This section searches for the pressure that brings the lattice parameter a of Cu (hcp) to 2.528 Å, within 0.002 Å. All runs use PBE in SIESTA. The calculations are possible at 0, 3, 6 and 9 GPa and at no other setting.

The search starts at 3 GPa, where the result is 2.542 Å. So far the result is too high. We know that pressure usually shortens the lattice parameters. This points to 9 GPa, which yields 2.515 Å. From a linear estimate based on the last two runs, we expect the target near 6.1 GPa. We run at 6 GPa, the closest available setting, and obtain 2.529 Å. This lies within the tolerance of the target, so the search ends after three runs.